There are 12 films that contain chlorine to choose from. We want one whose electron affinity is 3.903 eV, to within 0.100 eV. The electron affinity is calculated for each candidate in turn, with the unnamed code at the r2SCAN level.

The band gap of every candidate is already known from earlier calculations. Here they are.

| candidate | crystal structure | film | band gap (eV) |
|---|---|---|---|
| Zn6As3BrCl2(10-10) | P31m | 18.5 Å | 0.7 |
| ThCl4(110) | I4_1/amd | 11.9 Å | 4.1 |
| Sr3Ca2PbCl12(11-20) | – | 8 Å, Ca at the surface | 4.5 |
| SrPbCl4(11-20) | – | 8 Å, Pb at the surface | 4.0 |
| K3Na2Cl5(110) | – | 11 Å, Na at the surface | 4.7 |
| Cs2SnCl6(111) | Fm-3m | 12.4 Å | 3.4 |
| SmClO(100) | P4/nmm | 3.9 Å | 1.0 |
| KAlClF3(100) | – | 7 Å, Cl at the surface | 6.0 |
| Cs2TeCl6(111) | Fm-3m | 6.0 Å | 3.0 |
| InCl(001) | Cmcm | 11.3 Å | 2.0 |
| LiCl(110) | rock salt | 19.7 Å | 5.9 |
| SrBiClO2(100) | Cmcm | 8.5 Å | 2.1 |

For films that contain chlorine, earlier results link band gap and electron affinity. As the band gap rises, the electron affinity usually falls. The choice follows that link.

1. We start with LiCl(110). The result is 1.086 eV.
2. The result is below the target. The next candidate should have a smaller band gap. We take SrBiClO2(100), whose band gap is 2.1 eV, and get 3.933 eV.

The result is close enough to the target. So this crystal is the one we wanted.